Goal: a volume per atom of 15.07 Å³ for GaIn3N4 (P-43m), within 0.03 Å³, by adjusting the biaxial strain in the (110) plane. Calculations: PBEsol, VASP 6.6.1. I have 0, +1.2, +2.4 and +3.6 % to choose from when setting up runs, and nothing in between.

At 0 % the result is 14.38 Å³. The result so far is too low. Since stretching a crystal usually gives it more volume, I moved to +1.2 %, which gives 14.60 Å³. A straight line through the last two runs reaches the target at about +3.8 %. The nearest setting available is +3.6 %, which gives 15.07 Å³. That is close enough to 15.07 Å³, so I ended the search here.